# The mean nearest-neighbour distance of TiNbTeSe3 (P3m1) as a function of biaxial strain in the (0001) plane

This section reports on a search for the biaxial strain in the (0001) plane at which TiNbTeSe3 (P3m1) attains a mean nearest-neighbour distance of 2.608 Å, with a tolerance of 0.001 Å. All runs use r2SCAN+rVV10 in VASP. It should be noted that results can be obtained only at -1.5, -0.75, 0, +0.75 and +1.5 %.

The initial run was made at +1.5 % and produced 2.636 Å. Because stretching a crystal usually moves its atoms apart, a value that is too high indicates which side of the range to pursue. The run at +0.75 % was chosen on that basis and yields 2.629 Å. A straight line through the last two runs reaches the target at about -1.50 %. The nearest available setting is -1.5 %, which gave 2.609 Å. This value agrees with the target of 2.608 Å within the tolerance, and the search ends here.